## Finding the strain along [100] under uniaxial stress that gives Cu2SiS3 (Cmc2_1) a target transverse strain

Runs with HSE06 in the unnamed code are used to find the strain along [100] under uniaxial stress at which the transverse strain of Cu2SiS3 (Cmc2_1) equals -0.27 % within 0.06 %. Calculations are available only at the following settings: -2, -1, +1 and +2 %.

At +2 %, the result is -0.54 %.

So far the result is too low. It is known that a crystal that is stretched in one direction usually shrinks across it. The search therefore continues with +1 % and obtains -0.27 %. The result is close enough to the target of -0.27 %, and the search stops here.